Task: find the biaxial strain in the (100) plane at which the strain normal to the plane of Er2BiO2 (I4/mmm) reaches −0.433 %, within 0.100 %. Calculations with PET-OMat-S in UPET. Runs are available only at -1.5, -0.75, +0.75 and +1.5 %.

Run 1, at −1.5 %: 1.119 %. +0.75 % was chosen next because a crystal that is stretched in a plane usually gets thinner across it and the value so far is too high. It gives −0.498 %. The result is close enough to −0.433 %. Search ends.